Target ionisation energy among films with (110) faces

The aim is to find, among 16 films with (110) faces, one with an ionisation energy of 5.9 eV (tolerance 0.1 eV). Candidates are calculated one by one using r2SCAN in GPAW 26.7.0.

Earlier calculations give the following values of band gap for the candidates:

```
candidate,crystal structure,film,band gap (eV)
Cs2PtBr6(110),Fm-3m,11.3 Å,1.560
Cd3SeS2(110),Cmc2_1,6.3 Å,2.322
InAgSe2(110),I-42d,10.7 Å,1.304
AlPO4(110),C222_1,10.2 Å,5.960
CuCl(110),zinc blende,3.8 Å,1.759
GaP(110),zinc blende,5.8 Å,0.727
PbSe(110),rock salt,13.2 Å,1.186
LiCl(110),rock salt,19.7 Å,5.931
HfO2(110),I4_1/amd,8.4 Å,4.444
BeSiAs2(110),I-42d,7.5 Å,0.750
Sr2SeS(110),P4/mmm,9.3 Å,2.928
Cd2Sn3O8(110),C2/m,10.9 Å,1.546
Li3ICl2(110),I4/mmm,8.2 Å,5.619
NaI(110),rock salt,11.3 Å,3.888
Ge(110),diamond,"18.3 Å, H-capped",0.709
TiCoSb(110),half-Heusler,6.2 Å,0.157
```

For films with (110) faces, earlier results link a larger band gap to a higher ionisation energy in most cases, so candidates were chosen with this in mind.

PbSe(110) is calculated first and gives 4.8 eV.

To bring the value up, a candidate with a larger band gap is needed. Sr2SeS(110), whose band gap is 2.928 eV, gives 4.7 eV.

The rule of thumb fails for Sr2SeS(110): its result is further from the target than before. Band gap therefore cannot be the only factor, and the search continues. As the result falls short of the target, the next candidate has a larger band gap. HfO2(110) (4.444 eV) yields 6.6 eV.

Draw a straight line through the last two results. It reaches the target near a band gap of 3.885 eV. The closest remaining candidate is NaI(110) (3.888 eV), and it gives 5.8 eV.

This crystal meets the target within the tolerance, and the search finished after four runs.